The question was at which biaxial strain in the (0001) plane the volume per atom of RhRu9 (P-6m2) reaches 13.478 Å³, to within 0.030 Å³. I've tried to answer it with GFN1-xTB calculations in tblite 0.8.0. I should mention that I'm limited to -3, -2, -1 and 0 %, and runs at any other setting aren't possible.

I started at 0 %, which gave 14.095 Å³.

Because stretching a crystal usually gives it more volume, a value that is too high tells you which side of the range to search. I therefore went to −1 % and got 13.884 Å³.

A straight line through the last two runs reaches the target at about −2.9 %. The nearest available setting is −3 %, which gave 13.477 Å³.

That falls within the tolerance, so no further runs were needed.